At what biaxial strain in the (010) plane does NbReWMoS8 (Pmm2) have a strain normal to the plane of 0.398 %, within 0.030 %? This is determined by calculation, using r2SCAN+D3(BJ) in VASP. Only the settings -2, -1, +1 and +2 % are available for calculation.

Starting at -1 %, the value obtained is 0.183 %. The value so far is too low. Since a crystal that is stretched in a plane usually gets thinner across it, the next setting is -2 %, on the side this indicates. It gives 0.381 %. This meets the target of 0.398 % within tolerance. The search is complete after two runs.